The task is to find, among 9 crystals of space group P-4m2 that contain carbon, one whose lattice parameter a equals 3.759 Å within 0.040 Å. Calculations with PBEsol in the unnamed plane-wave code are done one candidate at a time.

The table gives the mean atomic mass of each candidate. These values are known in advance.

| candidate | mean atomic mass (u) |
|---|---|
| GeSiC2 | 31.2 |
| TiWC2 | 63.9 |
| GePb2C | 124.8 |
| Fe3C2F | 35.1 |
| GePb4C3 | 117.2 |
| MoSiC2 | 37.0 |
| V3C2F | 32.6 |
| WSiC2 | 59.0 |
| NbSiC2 | 36.3 |

Earlier results for crystals of space group P-4m2 that contain carbon show a pattern. Those with a higher mean atomic mass mostly have a larger lattice parameter a. This guides the choice of candidates. The starting candidate is GeSiC2. The value obtained is 3.156 Å. This is too low. The next candidate should have a higher mean atomic mass. We take TiWC2, with a mean atomic mass of 63.9 u. It gives 3.290 Å. Too low. We move to a higher mean atomic mass and select GePb4C3, with 117.2 u. There the value is 3.840 Å. The search ends here without a match. The results so far, together with the rule that guided the search, place the wanted crystal at a mean atomic mass between 63.9 u and 117.2 u. None of the untried candidates lies in that range. The closest result was that of GePb4C3, at 3.840 Å.